# Biaxial strain in the (0001) plane as a control on the in-plane stress of Zn2CdS3 (P3m1)

This exercise finds the biaxial strain in the (0001) plane giving Zn2CdS3 (P3m1) an in-plane stress of 1.39 GPa, within 0.30 GPa. All runs are PBE calculations in VASP 6.6.1. The calculations can be set up for the following settings and no others: -2.4, -1.2, +1.2 and +2.4 %.

We start at +2.4 % and obtain 2.62 GPa. The value so far is too high. Since more stretching needs more tensile stress, the next run uses -1.2 %. It gives -1.47 GPa. The last two runs define a line that meets the target near +1.3 %. Running at +1.2 %, the nearest setting, gives 1.36 GPa. The result lies within the tolerance, and the target of 1.39 GPa is met after three runs.